Searching among crystals that contain tin for a chosen effective electron mass

The question is which of 15 crystals that contain tin has an effective electron mass within 0.02 mₑ of 1.83 mₑ. Calculations with PBEsol in CP2K are made for one candidate after another. The table below lists the minimum direct gap for each candidate. The values come from earlier calculations.

| candidate | structure | minimum direct gap (eV) |
|---|---|---|
| Si2GeSnO8 | Pmmm | 1.8 |
| Zn4SiSnO8 | F-43m | 1.2 |
| Li2ZnSnS4 | Pc | 2.0 |
| Ge2SnN4 | Pm | 0.9 |
| SiGe2SnO8 | Pm | 1.5 |
| Si4SnC5 | R3m | 2.3 |
| HfSi2SnO8 | I-4m2 | 2.7 |
| HfSn2N4 | Pm | 0.8 |
| Si5GeSnC5 | R3 | 2.2 |
| HfZn2SnO6 | R3 | 2.4 |
| Pt2Sn2SeS7 | Cm | 0.8 |
| BaSrHfSnO6 | P4_2/mmc | 3.4 |
| Ti3SnO8 | P-4 | 3.5 |
| SnSiO4 | C2 | 3.1 |
| HfSn3O8 | C222 | 2.5 |

Among crystals that contain tin, a larger minimum direct gap mostly goes with a larger effective electron mass, as earlier results show. The search uses this to choose the next candidate.

1. The first candidate, Li2ZnSnS4, gives 0.36 mₑ.
2. Since the result is too low, Ti3SnO8 is chosen next for its larger minimum direct gap of 3.5 eV. It yields 1.82 mₑ.

This crystal is therefore the one that was sought.